In this part we want to find the strain along [111] under uniaxial stress at which the mean nearest-neighbour distance of SrTiO3 (cubic perovskite) reaches 2.1219 Å, within 0.0008 Å. To answer this we ran calculations with SevenNet-0 in SevenNet 0.13.0. Our choice was restricted to the settings we could actually run, which were -2.4, -1.2, 0, +1.2 and +2.4 %.

The run at +2.4 % comes out at 2.1385 Å. So far the value is too high. We know that stretching a crystal usually moves its atoms apart, so the next step was 0 %, which gave 2.1354 Å. The direction was right but the step too short. At −1.2 %, further along, the result is 2.1285 Å. A straight line through the last two runs reaches the target at about −2.3 %. The nearest setting we can use is −2.4 %, and it gives 2.1218 Å. That lies within the tolerance of the target, so no more runs are needed.